This entry records the search for the biaxial strain in the (010) plane at which the volume per atom of MoO3 (Pnma) reaches 12.95 Å³, within 0.03 Å³. Each run is a rev-vdW-DF2 calculation performed in VASP. Calculations are available only at the following settings: 0, +0.8, +1.6 and +2.4 %.

At 0 %, the initial calculation yields 12.77 Å³. So far the result is too low. It is known that stretching a crystal usually gives it more volume. The search therefore moves to +1.6 %, which yields 13.12 Å³. From the last two runs, a linear estimate puts the target at about +0.82 %. Of the settings available, +0.8 % lies closest, and there the result is 12.94 Å³. The result is within the tolerance, so no further run is needed. In total, three runs were made.

For reference, all runs are summarised below in chronological order.

| strain (%) | volume per atom (Å³) |
|---|---|
| 0 | 12.77 |
| 1.6 | 13.12 |
| 0.8 | 12.94 |